## On the biaxial strain in the (0001) plane required for a given density of ZrTiPb2O6 (R3m)

Calculations with PBEsol, performed in VASP, are used to determine the biaxial strain in the (0001) plane at which ZrTiPb2O6 (R3m) attains a density of 8.18 g/cm³, to within 0.02 g/cm³. The set of settings at which calculations were possible is limited to -1.6, -0.8, 0, +0.8 and +1.6 %.

A first run is made at 0 %, giving 8.10 g/cm³. Given that the present result is too low, and given that stretching a crystal usually lowers its density, the appropriate next setting is -1.6 %. It gives 8.25 g/cm³. Drawing a straight line through the two most recent results suggests about -0.85 %. The run is therefore made at -0.8 %, the nearest available setting, and yields 8.17 g/cm³. The target is thus reached within the tolerance, and the search ends here.